A hunt through crystals that contain scandium for a given volume per atom

Among 10 crystals that contain scandium, we seek one whose volume per atom is 11.73 Å³, within 0.30 Å³. Calculations with r2SCAN in the unnamed code check the candidates one at a time. Here are the candidates with their mean atomic mass, which is already known.

<table>
<tr><th>candidate</th><th>structure</th><th>mean atomic mass (u)</th></tr>
<tr><td>ScTiSi</td><td>P4/nmm</td><td>40</td></tr>
<tr><td>ScNbO4</td><td>P2/c</td><td>34</td></tr>
<tr><td>La2ScInO6</td><td>P2_1/c</td><td>53</td></tr>
<tr><td>YScSi2O7</td><td>C2/m</td><td>27</td></tr>
<tr><td>ScGeSbSe4</td><td>I-4m2</td><td>79</td></tr>
<tr><td>Sc4InN5</td><td>C2/m</td><td>36</td></tr>
<tr><td>YSc2Al2GaN6</td><td>C2</td><td>32</td></tr>
<tr><td>Sc3Al2N5</td><td>I4/mmm</td><td>26</td></tr>
<tr><td>ScNbO4</td><td>I4_1/a</td><td>34</td></tr>
<tr><td>BaScO3</td><td>cubic perovskite</td><td>46</td></tr>
</table>

Among crystals that contain scandium, a higher mean atomic mass mostly goes with a larger volume per atom, according to earlier results. The search uses this to pick the next candidate. First up is ScNbO4 (I4_1/a), with a volume per atom of 10.93 Å³. The result is below the target. We turn to a crystal with a higher mean atomic mass: Sc4InN5, at 36 u. Its result is 11.63 Å³. This crystal is the one that was sought, and the search stops.